Calculations with PBEsol in the unnamed code are used to determine the share of Cd replaced by Zn at which CdCN2 (R-3m) has a lattice parameter c of 14.13 Å, within 0.03 Å. Because the runs were restricted to 0, 33.3, 66.7 and 100 %, intermediate settings are not considered here.

Starting at 33.3 %, the calculation returns 14.30 Å. With the result above the target and no direction yet known, a second run at 66.7 % is needed. It gives 14.14 Å. Since the target of 14.13 Å is met within the tolerance, the search stops here.